Na3SbSe4 (I-43m): finding the pressure that gives the wanted change in volume per atom

The change in volume per atom of Na3SbSe4 (I-43m) should come to −8.433 % (tolerance 0.500 %). The pressure is varied, and each setting is calculated with LDA in SIESTA. We can set up runs at 1.5, 3, 4.5 and 6 GPa and at no other setting.

Run 1, at 4.5 GPa, yields −11.246 %. Since the value is too low and the trend is unknown, a test run follows at 1.5 GPa: −4.637 %. On a linear estimate the target lies at about 3.2 GPa. The closest setting that can be run is 3 GPa: −8.236 %. This meets the target of −8.433 %. Search ends.